Matching a wanted minimum direct gap within a set of crystals of three elements

This search looks among 10 crystals of three elements for one with a minimum direct gap of 0.60 eV, within 0.10 eV. Candidates are calculated one by one with LDA in VASP. Relaxation of the structures was done earlier, with PBE. The mean atomic mass is known for all candidates. It is listed below.

| candidate | structure | mean atomic mass (u) |
|---|---|---|
| HfGeO4 | Pmmn | 53 |
| SiGeO4 | Cmmm | 27 |
| TlAgTe | Pnma | 147 |
| YAl3O6 | C2/m | 27 |
| LaBO3 | P2_1/m | 40 |
| TiWO5 | Pmn2_1 | 45 |
| MgWO4 | I4_1/amd | 45 |
| ScInS3 | Cm | 51 |
| AlGa4P5 | I-4m2 | 46 |
| TiWO5 | I4mm | 45 |

Among crystals of three elements, a higher mean atomic mass mostly goes with a smaller minimum direct gap. This follows from earlier results and guides the search.

We start with YAl3O6, which gives 4.31 eV. Since the value is too high, we move to a higher mean atomic mass. The candidate is TlAgTe (147 u), which gives 0.59 eV. This matches the target of 0.60 eV. The search stops with this crystal.